Calculations with PET-OMat-S+D3(BJ) in UPET 0.3.1 are used to find the biaxial strain in the (0001) plane at which Bi3TeSe2 (P-3m1) has a mean nearest-neighbour distance of 2.9650 Å. A deviation of up to 0.0010 Å is accepted. A run can be set up at -3, -1.5, 0, +1.5 and +3 %, but not at any other setting.

At 0 %, the first value is 2.9707 Å. So far the result is too high. It is known that stretching a crystal usually moves its atoms apart. This points to -3 % as the next setting, which gives 2.9602 Å.

Drawing a straight line through the last two results puts the target near -1.6 %. The next run is at -1.5 %, the nearest setting available, and gives 2.9656 Å. That meets the target within the tolerance, so the search finishes with three runs.